### Finding the biaxial strain in its plane at which SnBiSbTe4 (single layer) reaches a target ionisation energy

Using PySCF 2.15.1 with PW91, the search determines the biaxial strain in its plane at which the ionisation energy of SnBiSbTe4 (single layer) equals 5.178 eV, within a tolerance of 0.020 eV. A prior relaxation with PBE provided the crystal structures on which these calculations are based. Runs are possible only at the following settings: -3, -1.5, 0, +1.5 and +3 %.

The search begins at 0 %, where the calculation gives 5.141 eV.

As the result is too low and the direction of change is not yet known, the workflow tries -3 % next and obtains 4.771 eV.

Since the last change moved the value away from the target, the setting is taken to the other side, to +1.5 %. The result there is 5.235 eV.

No available setting meets the tolerance. The target of 5.178 eV lies between the results of the neighbouring settings 0 % and +1.5 %, but both miss it by too much. Of the two, 0 % comes closest with 5.141 eV, and linear interpolation places the target at roughly +0.6 %.